We search for the share of Zn replaced by Mg that gives Zn3HgSe2S2 (Cm) a lattice parameter c of 7.03 Å within 0.01 Å. The lattice parameter c is calculated with PET-OMat-S+D3(BJ) in UPET. Only the settings 0, 33.3, 50, 83.3 and 100 % are available for calculation.

The search starts at 83.3 %, which gives 7.09 Å. This value is too high. One run does not show which way to move, so a second run is made at 33.3 %. It gives 7.00 Å. From a straight line through the last two results, the target lies at about 50 %. The next run is at 50 % and gives 7.03 Å. The target is met within the tolerance. The search ends with this run.